At which share of Ca replaced by Mg does the mean nearest-neighbour distance of CaF2 (fluorite) come to 2.354 Å, within 0.010 Å? The question is addressed by calculations with AM05, carried out in VASP 6.6.1. Calculations are available only at 0, 25, 50, 75 and 100 %, so the question can be answered only for these settings.

The search begins at 75 %, where the result is 2.186 Å.
Too low a value after one run leaves the direction open, so 25 % is tried next and gives 2.256 Å.
Although the last step went the right way, it fell short, so the next run is made further on at 0 %. It yields 2.358 Å.
In total three runs were needed, as this result falls within the tolerance.
From interpolation between the runs, a value of exactly 2.354 Å is expected at about 1.0 %.